Target: a defect formation energy of 3.996 eV, within 0.100 eV, among 16 potassium vacancies. Candidates are computed in turn with MACE-MPA-0 in MACE.

From earlier calculations, the candidates have the following outward shifts of the neighbours:

```
candidate  crystal structure                                                              defect  mean outward shift of neighbours (Å)
KFe2As2               I4/mmm                                         K vacancy, cell of 24 atoms                                 -0.03
KAgGeF6                F-43m                                         K vacancy, cell of 35 atoms                                  0.20
KHgSb               P6_3/mmc                                         K vacancy, cell of 23 atoms                                  0.00
KMgBi                 P4/nmm                                         K vacancy, cell of 23 atoms                                 -0.02
KLuS2                   R-3m                                         K vacancy, cell of 27 atoms                                  0.02
K3Mn2Cl7              I4/mmm                          K vacancy (12-fold site), cell of 23 atoms                                  0.02
KNbO3                    R3m                                         K vacancy, cell of 34 atoms                                  0.03
KPd2O3                  R-3m                                         K vacancy, cell of 23 atoms                                  0.05
K3BrCl2                P-6m2                 K vacancy (next to 3 Br and 3 Cl), cell of 23 atoms                                  0.16
KNb2CuO6                 R32                                         K vacancy, cell of 39 atoms                                 -0.08
KMgAs                   Pmmn  K vacancy, −3% biaxial strain in the (100) plane, cell of 23 atoms                                 -0.05
K2NbSbO6                Pmm2                                         K vacancy, cell of 39 atoms                                  0.04
K4ZnP2                  R-3m                          K vacancy (10-fold site), cell of 27 atoms                                 -0.11
K2MgZnF6               Fm-3m                                         K vacancy, cell of 29 atoms                                  0.06
KBrO3                    R3m                                         K vacancy, cell of 44 atoms                                  0.22
CsKBr2                  R-3m                                         K vacancy, cell of 27 atoms                                  0.33
```

For potassium vacancies, earlier results suggest that the defect formation energy is mostly higher where the outward shift of the neighbours is larger, so the choice follows the outward shift of the neighbours.

The search starts with the K vacancy in KFe2As2, which gives 1.526 eV.

Since the result falls short of the target, the next candidate is chosen with a larger outward shift of the neighbours. This is the K vacancy in KAgGeF6, with an outward shift of the neighbours of 0.20 Å, and its calculation yields 4.478 eV.

Linear estimate: an outward shift of the neighbours of about 0.16 Å. Nearest remaining candidate the K vacancy in K3BrCl2 (0.16 Å), result 3.960 eV.

This is the crystal that was wanted, and the search ends.